I ask at which strain along [100] under uniaxial stress the density of states near the Fermi level of Ni2WMo2 (C2/m) reaches 0.72 states/eV per atom, within 0.01 states/eV per atom, and answer it with PBE calculations in VASP. Only the settings -2, -1, 0, +1 and +2 % are open to calculation.

At 0 % the result is 0.68 states/eV per atom. That is too low, and one run does not show which way to go, so I make a second run at +2 %. It gives 0.75 states/eV per atom. Drawing a straight line through the two latest results, I expect the target at roughly +1.1 %. The nearest setting I can use is +1 %. It gives 0.72 states/eV per atom. This is within the tolerance, so I stop here.